**Volume per atom of BN (zinc blende) as a function of biaxial strain in the (001) plane**

This section determines the biaxial strain in the (001) plane at which BN (zinc blende) has a volume per atom of 5.91 Å³, within 0.01 Å³, using PBE in SIESTA 5.4.2. For this search, the permitted settings are -2.4, -1.6, -0.8 and 0 % and no others.

At 0 %, the first run gives 5.98 Å³. So far the value is too high. Since stretching a crystal usually gives it more volume, the next setting lies on the side that corrects this, and −1.6 % gives 5.83 Å³.

A straight line through the last two runs reaches the target at about −0.75 %. The nearest available setting is −0.8 %, which gives 5.90 Å³. This lies within the tolerance, and the search ends here.